# Minimum direct gap among crystals that contain sodium

Calculations with LDA in VASP are made, one candidate after another, to find which of 11 crystals that contain sodium reaches a minimum direct gap of 1.72 eV within 0.20 eV. These calculations start from structures that had been relaxed with r2SCAN. The mean atomic mass is already known for each candidate and is listed below:

| candidate | structure | mean atomic mass (u) |
|---|---|---|
| Na2PdC2 | P-3m1 | 35 |
| NaMgF3 | cubic perovskite | 21 |
| NaMgF3 | Pnma | 21 |
| NaMgF3 | Cmcm | 21 |
| NaBrO3 | P2_13 | 30 |
| NaMnBi | P4/nmm | 96 |
| KNaBr2 | P-3m1 | 55 |
| Na3P | P6_3/mmc | 25 |
| NaLuSeS | I4_1md | 77 |
| Na4ZnCdS4 | I222 | 40 |
| Na5LiC6 | Imm2 | 16 |

The choice follows a trend seen in earlier results for crystals that contain sodium, in which a higher mean atomic mass mostly goes with a smaller minimum direct gap.

1. KNaBr2 is calculated first and gives 3.81 eV.
2. A higher mean atomic mass is called for, as the last value was too high. For NaLuSeS, with a mean atomic mass of 77 u, the calculation gives 1.70 eV.

The target is reached by NaLuSeS, with 1.70 eV. A total of two runs was needed.